### Step by step: screening crystals that contain molybdenum for their maximum zone-centre phonon frequency without LO shift

Using SevenNet-l3i5 in SevenNet, we calculate the maximum zone-centre phonon frequency without LO shift of one candidate at a time, looking among 9 crystals that contain molybdenum for one that gives 656.9 cm⁻¹ within 20.0 cm⁻¹.

The following table collects the volume per atom of each candidate from earlier calculations.

| candidate | structure | volume per atom (Å³) |
|---|---|---|
| NbMo3 | Cmmm | 16.40 |
| ZrMoN2 | R-3m | 11.43 |
| Nb2Co7WMo3 | R3m | 13.07 |
| CrMo3C2N2 | P-6m2 | 9.89 |
| HfWMo2N4 | P2/m | 10.54 |
| TiMo7 | Cmmm | 15.95 |
| TaNbMo2 | P2/m | 16.98 |
| ZrMoS8 | P422 | 19.74 |
| HfNbMo2N4 | P3m1 | 10.69 |

For crystals that contain molybdenum, earlier results suggest that a larger volume per atom usually goes with a lower maximum zone-centre phonon frequency without LO shift. This helps us decide which candidate to try. Starting with ZrMoS8, we get a maximum zone-centre phonon frequency without LO shift of 323.4 cm⁻¹. To bring the value up toward the target, we try TiMo7, with a smaller volume per atom of 15.95 Å³. The result is 232.8 cm⁻¹. Against our expectation, TiMo7 gives a result further from the target. Clearly more than the volume per atom matters here, and we carry on. Since the value falls short, we look for a smaller volume per atom. CrMo3C2N2 has 9.89 Å³, and its result is 752.8 cm⁻¹. From a linear estimate through the last two points, the target lay near a volume per atom of 11.01 Å³. The nearest candidate left was HfNbMo2N4, with 10.69 Å³. Its result was 651.2 cm⁻¹. This is within the tolerance of the target, so this crystal is the one we were looking for.